This memo records a search for the biaxial strain in the (110) plane at which ZrHfO4 (P-4m2) reaches a volume per atom of 11.635 Å³, give or take 0.010 Å³. All runs use MACE-MPA-0 in MACE 0.3.16. My runs are limited to -0.5, 0, +0.5 and +1 %.

My first setting was +1 %, which gives 11.722 Å³. It is known that stretching a crystal usually gives it more volume. The value I have is too high, so I stepped to 0 % on the appropriate side and obtained 11.535 Å³.

The straight line through the last two results meets the target at about +0.53 %. At +0.5 %, the closest setting, the result is 11.628 Å³. The result is within tolerance of the target, so no further runs are needed. Total: three runs.